## HfS2 (CdI2 type): reaching a target mean nearest-neighbour distance by varying the strain along [1-100] under uniaxial stress

Our aim is a mean nearest-neighbour distance of 2.5367 Å for HfS2 (CdI2 type), within 0.0002 Å, by choosing the strain along [1-100] under uniaxial stress. We find the right setting through MACE-MPA-0+D3(BJ) calculations done with MACE 0.3.16. For this question, results are available only for -2, -1, 0, +1 and +2 %.

Our starting point is 0 %. There the result is 2.5361 Å.

We know that stretching a crystal usually moves its atoms apart. With the current value too low, this points to +1 % as the next setting, and the run there gives 2.5367 Å.

With this, the target of 2.5367 Å is met within the tolerance, and we stop.